**Finding the pressure that gives Pt2Si (I4/mmm) a target Fermi velocity**

The task is to find the pressure at which Pt2Si (I4/mmm) has a Fermi velocity of 11.032 ×10⁵ m/s, to within 0.008 ×10⁵ m/s. The calculations use r2SCAN in VASP. We can only run the calculation at the following settings: 0, 2.5, 5 and 10 GPa.

Our first calculation is at 0 GPa. It gives 11.099 ×10⁵ m/s.

The first run used a setting at one end of the range, and its value came out too high. That leaves only settings on one side, so the next run uses 2.5 GPa, which gives 11.068 ×10⁵ m/s.

A linear estimate from the last two runs puts the target near 5.4 GPa. We run at 5 GPa, the closest available setting, and get 11.032 ×10⁵ m/s.

This matches the target of 11.032 ×10⁵ m/s within the tolerance, so the search stops after three runs.